At what pressure does SrS (rock salt) reach a volume per atom of 26.359 Å³, within 0.200 Å³? I addressed this with a series of r2SCAN calculations in VASP 6.6.1. Calculations can be carried out only at the following settings: 0, 2, 4, 6 and 8 GPa.

I started the search at 0 GPa, which gave 27.637 Å³. It is known that pressure lowers the volume per atom. As my value so far was too high, I moved to 2 GPa, where the calculation gave 26.680 Å³.

This step went the right way but fell short, so the next run used 4 GPa. It gave 25.869 Å³. Neither 2 GPa nor 4 GPa brought the result within the tolerance, although these adjacent settings bracket the target of 26.359 Å³. The best of the two is 2 GPa, at 26.680 Å³. By linear interpolation, the target would be met at approximately 2.8 GPa.